The goal is a lattice parameter c of 8.5692 Å for TiNbGe4 (F222), within 0.0100 Å, by adjusting the pressure. The runs below were done with PBEsol in GPAW. The set of settings is fixed at 0, 5, 10 and 20 GPa, and runs outside that set are not possible.

Starting at 5 GPa, the calculation gives 8.7372 Å. The value so far is too high. Since pressure usually shortens the lattice parameters, the next setting to try is 10 GPa, which gives 8.6756 Å. The linear estimate from the last two runs is about 18.6 GPa. The nearest setting I can use is 20 GPa, and it gives 8.5676 Å. That falls within the tolerance around the target, which ends the search.

The full list of runs, in the order they were carried out, is below.

```
pressure (GPa),c (Å)
5,8.7372
10,8.6756
20,8.5676
```